At which share of Cl replaced by Br does Cs2TeCl6 (Fm-3m) reach an effective electron mass of 0.537 mₑ, within 0.020 mₑ? We settle this with PBEsol calculations done in VASP 6.6.1. Only the settings 0, 16.7, 50, 83.3 and 100 % are available for runs.

A first run at 0 % yields 0.610 mₑ.

The first run already used the setting at the end of the range, and its value came out too high. Only settings on one side remain, so the next run used 50 %, which gave 0.492 mₑ.

A straight line through the last two runs reaches the target at about 31 %. The nearest setting available is 16.7 %, and it gives 0.571 mₑ.

Settings 16.7 % and 50 % sit next to each other and their results enclose the target of 0.537 mₑ. Neither is close enough to count. The nearer one is 16.7 %, which gave 0.571 mₑ. Drawing a straight line between the two results, the target would be met at roughly 31 %.

For reference, all of these runs are collected in the following table in the order they were carried out.

<table>
<tr><th>share replaced (%)</th><th>electron mass (mₑ)</th></tr>
<tr><td>0</td><td>0.610</td></tr>
<tr><td>50</td><td>0.492</td></tr>
<tr><td>16.7</td><td>0.571</td></tr>
</table>